For Si3GeC2 (I-4m2), we look for the thickness of a film with (100) faces that brings the work function to 4.62 eV, within 0.02 eV. Each run uses PBE in CP2K 2026.2. We don't relax the structures in these runs. That step uses PBEsol, a different method, and happens first. Here the calculations cover 4.9, 6.5, 8.1 and 9.8 Å and no other settings.

Running first at 8.1 Å, we get 4.58 eV. We need a higher value but can't tell the direction from one run, so we check 6.5 Å. It gives 4.63 eV. We now hit 4.62 eV within the tolerance, which finishes the search after two runs.